# Crystals that contain silver: a search by longitudinal speed of sound

Among 13 crystals that contain silver, we want one whose longitudinal speed of sound comes to 3.476 km/s, within 0.080 km/s. The calculations use MACE-MPA-0 in MACE, one candidate at a time. Here is the mean atomic mass of each candidate, which is already known:

```
candidate            mean atomic mass (u)
LiAl4Ag3O8 (C2)                      35.4
Fe5Ni4AgPt2 (Pmm2)                   84.3
CuAgSb2Se4 (Pmn2_1)                  91.4
AlCo2Ag (P-6m2)                      63.2
InAgO (P4/mmm)                       79.6
GaCd2AgS4 (I-42m)                    66.3
In2NiCuAg4 (Pmm2)                    97.9
Co4AgPd3 (R-3m)                      82.9
AlGaAg2S4 (I-42m)                    55.1
CdCuAgSiS4 (I-4)                     55.0
ScAg (CsCl type)                     76.4
Al6NiAg3 (P-3m1)                     54.4
AlCd2AgTe4 (P1)                     108.8
```

Here is a helpful pattern from earlier results: among crystals that contain silver, the longitudinal speed of sound mostly falls as the mean atomic mass rises. So we let the mean atomic mass guide our choice.

The first candidate is Co4AgPd3, which gives 5.072 km/s. Too high. So we look for a higher mean atomic mass and choose AlCd2AgTe4, at 108.8 u. Its result is 3.056 km/s. With a straight line through the last two results, the target should be at a mean atomic mass of about 103.4 u. Nearest to that among the rest is In2NiCuAg4, at 97.9 u, which gives 3.548 km/s. This crystal matches the target of 3.476 km/s, so we are done after three runs.